**Searching among crystals that contain lanthanum for a given minimum direct gap**

The task is to find, among 11 crystals that contain lanthanum, one whose minimum direct gap is 3.991 eV within 0.080 eV. Candidates are calculated one by one with TPSS, using VASP. Values of the mean nearest-neighbour distance, known from earlier calculations, are available for all candidates and are gathered below.

```
candidate,structure,mean nearest-neighbour distance (Å)
KLaTi2O6,Amm2,2.109
KLaSn2O6,P4/mmm,2.198
LaLuAl2O6,P4/mmm,1.995
LaVO4,I4_1/amd,1.860
La2O3,P-3m1,2.440
LaAlO3,cubic perovskite,2.053
KLaHf2O6,Amm2,2.199
LaLuO3,P3m1,2.277
KLaTiO4,P4/nmm,2.134
LaTiAlSnO6,F-43m,2.071
KLaO2,R-3m,2.571
```

Previous results for crystals that contain lanthanum indicate that a larger mean nearest-neighbour distance mostly comes with a larger minimum direct gap. Candidates are chosen with this in mind. For KLaSn2O6, the first candidate, the calculation gives 2.097 eV. Since the value falls short of the target, the search moves to KLaO2, whose mean nearest-neighbour distance of 2.571 Å is larger. Its result is 4.042 eV. With 4.042 eV, KLaO2 reaches the target of 3.991 eV within the tolerance. The search took two runs.